Using SevenNet-l3i5 in SevenNet, I looked for the share of Ti replaced by Co at which the mean nearest-neighbour distance of Ti3InN (Pm-3m) equals 2.2753 Å to within 0.0090 Å. The settings available to me were limited to 0, 16.7, 66.7, 83.3 and 100 %.

I began with 100 %, which gives 2.0865 Å.

Because I had started at an extreme setting and fallen short, there was only one direction left to go. I moved to 66.7 % and obtained 2.1256 Å.

Right direction, not far enough. The next run, at 16.7 %, gives 2.2256 Å.

I moved the right way but fell short, so next came 0 %, which gives 2.2752 Å.

Since this is within the tolerance, there was no need for another run.